# Setting the volume per atom of LuS (rock salt) by means of the biaxial strain in the (001) plane

I searched for the biaxial strain in the (001) plane at which the calculated volume per atom of LuS (rock salt) equals 19.92 Å³ within 0.05 Å³. All runs used PBE in GPAW. I could run the calculations only at the following settings: -0.75, 0, +0.75 and +1.5 %.

My first calculation was made at 0 % and gave 19.54 Å³. The last result was too low, and because stretching a crystal usually gives it more volume, the following run used +1.5 %. It returned 20.06 Å³. A linear estimate from the last two results puts the target near +1.10 %. I used the closest available setting, +0.75 %, which gave 19.80 Å³. This search found no suitable setting. For the neighbouring settings +0.75 % and +1.5 %, the results lie on either side of 19.92 Å³, each outside the tolerance. I take +0.75 %, at 19.80 Å³, as the closest, and linear interpolation suggests about +1.10 %.